Calculations with PET-MAD-S 1.6 in UPET were used to find the biaxial strain in the (10-10) plane at which CoNiSi4 (R-3m) has a density of 4.899 g/cm³, within 0.010 g/cm³. Only the settings 0, +1, +2 and +3 % can be computed.

At +3 %, the first calculation gave 4.838 g/cm³. So far the result is too low. It is known that stretching a crystal usually lowers its density. The search therefore moves to +2 %. There the value is 4.899 g/cm³. This lies within the tolerance of the target value. No further runs are needed.